Matching a desired Fermi velocity across crystals with the zinc-blende structure

Calculations with GPAW 26.7.0 at the PBEsol level are applied to 10 crystals with the zinc-blende structure, one at a time, to find a crystal whose Fermi velocity is 2.7 ×10⁵ m/s within 0.2 ×10⁵ m/s. For all candidates the mean atomic mass is available in advance, as the following table shows.

| candidate | mean atomic mass (u) |
|---|---|
| NiO | 37 |
| NiS | 45 |
| AlIn | 71 |
| NiSe | 69 |
| CuSe | 71 |
| MoN | 55 |
| PdSb | 114 |
| NaAs | 49 |
| RhTe | 115 |
| MnSe | 67 |

Since earlier results for crystals with the zinc-blende structure show that those with a higher mean atomic mass mostly have a higher Fermi velocity, the mean atomic mass of each candidate offered a guide to where its Fermi velocity would lie.

The search starts with NiSe, for which the calculation gives 5.5 ×10⁵ m/s. As the result exceeds the target, the search turns to a crystal with a lower mean atomic mass, namely NiO (37 u), and obtains 2.6 ×10⁵ m/s. The crystal thus satisfies the requirement, and the search concluded after two runs.